The question considered is which of 12 crystals that contain gallium reaches a band gap of 4.503 eV, with a tolerance of 0.100 eV. The band gap is computed candidate by candidate, with mBJ in VASP 6.6.1. Before the present calculations, each structure was relaxed with PBE. For every candidate, the mean atomic mass is available in advance, as shown here.

```
candidate      structure  mean atomic mass (u)
Sc2AlGa2N5          I4mm                    33
ScGa2InO6             R3                    40
Ga3As2P            I-4m2                    65
LiGaO2            Pna2_1                    27
AlGa2InSbAs3          Cm                    78
Ga3InAs4           P-43m                    78
GaAlN2             P-4m2                    31
Al3GaSe6              R3                    62
GaP             wurtzite                    50
AlGa3O6               Cm                    33
GaIn2BiS6             R3                    70
AlGa2InSb2As2         Cm                    84
```

Earlier results for crystals that contain gallium show that those with a higher mean atomic mass mostly have a smaller band gap. This guides the choice of the next candidate.

1. GaIn2BiS6 is taken first. Its band gap comes out as 1.760 eV.
2. This result is too low. A crystal with a lower mean atomic mass is therefore next. This is AlGa3O6, with a mean atomic mass of 33 u. It gives 4.532 eV.

As the result falls within the tolerance, this crystal is the one the search was for.